Objective: the biaxial strain in its plane at which MoSeS (single layer) has a minimum direct gap of 2.612 eV, to within 0.020 eV. Method: PBE0@PBE as implemented in GPAW. The calculations used structures relaxed at the r2SCAN level. Calculations are available only at the following settings: -2, -1, 0, +1 and +2 %.

The first setting, +2 %, yields 2.486 eV. With the first result, obtained at the end of the range, lying below the target, the remaining candidates all lie on one side. 0 % follows and yields 2.712 eV.

From a straight line through the last two runs, the target lies at about +0.9 %. The run at +1 %, the closest available setting, gives 2.600 eV. As this is within tolerance of the target value, no further runs are needed.